We look for the biaxial strain in the (001) plane at which Ti7NiSi8 (Cm) has a mean nearest-neighbour distance of 2.4345 Å, within 0.0030 Å. The runs use SevenNet-l3i5 in SevenNet. We can only run the calculations at -4.5, -3, -1.5 and 0 %.

At 0 %, the first run gives 2.4526 Å. The current value is too high, and stretching a crystal usually moves its atoms apart. We therefore try -3 % and get 2.4153 Å.

A straight line through the last two points gives about -1.5 %. The nearest available setting is -1.5 %. It yields 2.4340 Å. That matches 2.4345 Å within the tolerance, and the search is done.

Below is the full list of runs, in the order they were made.

\begin{tabular}{lr}
\hline
strain (\%) & mean nearest-neighbour distance (Å) \\
\hline
0 & 2.4526 \\
-3 & 2.4153 \\
-1.5 & 2.4340 \\
\hline
\end{tabular}